# Which pressure brings GaCuAsCl (I2_12_12_1) to the desired lattice parameter b

The task was to determine the pressure that brings the lattice parameter b of GaCuAsCl (I2_12_12_1) to 5.79 Å within 0.01 Å. I used PBE in the unnamed plane-wave code for this. Runs are possible only at the following settings: 0, 2, 4 and 8 GPa.

The starting point was 0 GPa, where the result was 5.95 Å. It is known that pressure usually shortens the lattice parameters. As the value was too high, the next run used 4 GPa, and the result was 5.83 Å. Since the last step helped but did not go far enough, I continued to 8 GPa, which gave 5.79 Å. With this result the target is met within the tolerance, after three runs.